The question is which pressure gives Ca2TaAlO6 (I4/m) a minimum direct gap of 4.723 eV, allowing a deviation of 0.010 eV. I answer it with VASP, at the r2SCAN level. Before these calculations I relaxed the crystal structures with a different method, LDA. Only the settings 0, 4, 8, 12 and 16 GPa are open to calculation.

The first run, at 0 GPa, gives 4.657 eV. I began at an extreme setting, and the value came out too low. That leaves the settings on a single side, and of these I take 4 GPa next. The result is 4.716 eV. The result falls inside the tolerance, and I stop the search at this point.